We have 13 crystals of two elements. We want one with a density of 6.31 g/cm³, give or take 0.40 g/cm³. Each candidate is calculated separately with AM05 in VASP. The table below lists the mean atomic mass of every candidate. These values are already known.

```
candidate           mean atomic mass (u)
PtRh (rock salt)                     149
ZnCu (P4/mmm)                         64
NaCl (rock salt)                      29
TiPt (CsCl type)                     121
CdSe (zinc blende)                    96
FeSi2 (P4/mmm)                        37
InPd (rock salt)                     111
Cu3Au (Cu3Au type)                    97
SiC (rock salt)                       20
YSb (rock salt)                      105
TaP (I4_1md)                         106
FeO (rock salt)                       36
BeTe (zinc blende)                    68
```

Earlier work on crystals of two elements gives us a hint. If the mean atomic mass is higher, the density is mostly higher as well. We follow this hint when choosing. The search starts at PtRh. There the density is 15.04 g/cm³. The target is lower than this. We move to a crystal with a lower mean atomic mass. That is ZnCu, at 64 u. The result is 8.67 g/cm³. By a straight line through the last two points, the target lies near 33 u in mean atomic mass. FeO (36 u) is nearest and gives 6.23 g/cm³. This crystal is the one we wanted. The search ends after three runs.